The aim is to find the share of Br replaced by Cl that brings the mean nearest-neighbour distance of CsSnBr3 (Pnma) to 3.0449 Å, within 0.0080 Å. Each run is an HSE06 calculation in the unnamed plane-wave code. For reference, the available settings are 0, 16.7, 58.3, 91.7 and 100 %, and no others.

Starting at 91.7 %, the calculation gives 2.8605 Å. Since the result is too low and the direction is not yet known, the next run is at 58.3 %. It yields 2.9166 Å. The value moved toward the target but did not reach it. Going further, to 16.7 %, gives 3.0282 Å. The target is still ahead in the same direction. A run at 0 % gives 3.0470 Å. With this, the target of 3.0449 Å is reached within the tolerance, and no further runs are needed.